This section looks among 10 point defects in crystals that contain barium for one whose change in volume per atom lies within 0.6 % of 3.2 %. Each candidate was calculated in turn with HSE06 in VASP. The table below lists the distance to the site's neighbours of each candidate, taken from earlier calculations.

```
candidate,crystal structure,defect,mean distance to neighbours (Å)
BaB6,Pm-3m,"Sr-doped, cell of 56 atoms",3.1177
Ba3V2O8,R-3m,12.5% P,2.2582
BaSi2,P4_332,"Ge-doped, cell of 48 atoms",2.5107
Ba3SrTa2O9,P6_3/m,"Se-doped, cell of 30 atoms",2.7967
BaTe,CsCl type,"Br-doped, cell of 32 atoms",3.7094
Ba5Ta4O15,P-3m1,"Br-doped, cell of 24 atoms",2.5677
Ba3Nb2O8,R-3m,12.5% S,2.3207
Ba2MgAs2,Cmc2_1,"Rb-doped, cell of 30 atoms",3.4246
BaTiO3,P4mm,25% Sr,2.8017
BaMgF4,Cmc2_1,12.5% Cl,2.4503
```

Among point defects in crystals that contain barium, a larger distance to the site's neighbours has mostly gone with a smaller change in volume per atom in earlier results. This guided the choice of candidates.

A first calculation for Ba3Nb2O8 with 12.5% S gave 11.0 %. With the result too high, a larger distance to the site's neighbours was called for, and BaTiO3 with 25% Sr (2.8017 Å) came next, giving −1.9 %. From the last two results, a linear estimate pointed to a distance to the site's neighbours of about 2.6115 Å. Among the remaining candidates, Br-doped Ba5Ta4O15 was closest, with 2.5677 Å, and its result was 7.6 %. A straight line through the last two results put the target at a distance to the site's neighbours of about 2.6761 Å. Of the remaining candidates, Se-doped Ba3SrTa2O9 came nearest (2.7967 Å) and gave 3.1 %. The calculation for Se-doped Ba3SrTa2O9 gave 3.1 %, which meets the target of 3.2 %.